Finding the biaxial strain in the (0001) plane that sets the minimum direct gap of Cs2ZnSeSO6 (R-3m)

At which biaxial strain in the (0001) plane does the minimum direct gap of Cs2ZnSeSO6 (R-3m) reach 3.438 eV, within 0.020 eV? Calculations with PBEsol in Quantum ESPRESSO answer this. Only the values -0.5, 0, +0.5 and +1 % can be sampled in the calculations.

At 0 %, the first run gives 3.702 eV.

The result is above the target. A single run cannot show the direction, so the next run is at +1 %. It gives 3.445 eV. The result is within the tolerance, so the search stops. In total we made two runs.